**Bi (R-3m): finding the strain along [11-20] under uniaxial stress that gives a chosen transverse strain**

The aim here is to find the strain along [11-20] under uniaxial stress that gives Bi (R-3m) a transverse strain of 0.44 %, within 0.04 %. I ran the calculations with PET-OMat-S in UPET. The available settings are -1.5, -0.75, +0.75 and +1.5 %. No runs are possible between or beyond these values.

At +1.5 %, the first run gave -0.43 %. The value so far is too low. Since a crystal that is stretched in one direction usually shrinks across it, I moved to +0.75 %, which gave -0.21 %. A straight line through the last two runs reaches the target at about -1.47 %. The nearest setting available is -1.5 %, and it gave 0.46 %. Since this lies within the tolerance, no further runs were needed. The search took three runs in total.